### Tuning the mean nearest-neighbour distance of WN (WC type) by biaxial strain in the (11-20) plane

Calculations with CHGNet 0.3.0 in the chgnet package are used to find the biaxial strain in the (11-20) plane that gives WN (WC type) a mean nearest-neighbour distance of 2.2009 Å, with a tolerance of 0.0020 Å. Runs are available at -1.5, -1, -0.5 and 0 % and at no intermediate or further settings.

The run at −1 % is the first and gives 2.1880 Å.

It is known that stretching a crystal usually moves its atoms apart. With the current value too low, this points to 0 % as the next setting. The run gave 2.2089 Å.

Drawing a straight line through the last two points puts the target near −0.38 %. The run at −0.5 %, the nearest available setting, gives 2.2008 Å.

This meets the target within the tolerance. The search stops here, with three runs made in total.